## Finding the biaxial strain in the (001) plane that gives CdGeP2 (I-42d) a wanted mean nearest-neighbour distance

I ask at which biaxial strain in the (001) plane the mean nearest-neighbour distance of CdGeP2 (I-42d) reaches 2.3749 Å, within 0.0006 Å, and answer it with LDA calculations in VASP. The available settings are limited to -1, -0.5, 0, +0.5 and +1 %. No other settings can be run.

At 0 % the result is 2.3779 Å. I next try -0.5 %, because the current value is too high and stretching a crystal usually moves its atoms apart. The run gives 2.3747 Å. This meets the target of 2.3749 Å within the tolerance, so no further run is needed. If I interpolate between the runs, exactly 2.3749 Å falls at roughly -0.469 %.